## Tuning the band gap of ZrHf2TiO8 (P-42m) by strain along [110] under uniaxial stress

Task: find the strain along [110] under uniaxial stress at which the band gap of ZrHf2TiO8 (P-42m) reaches 3.37 eV, within 0.01 eV. Calculations with PBE in SIESTA answer this. Before these calculations, all structures had been relaxed with PBEsol. At -3, -2, -1 and 0 % a run is possible, and at no other setting.

Starting at 0 % yields 3.40 eV.

Already at an end of the range, the first run gave a value that is too high. That leaves settings on one side only. Next is -2 %, which gives 3.33 eV.

By a linear estimate, the target lies near -0.9 %. The next run uses the nearest setting, -1 %, and returns 3.37 eV.

That is within the tolerance of the target, so the search ends.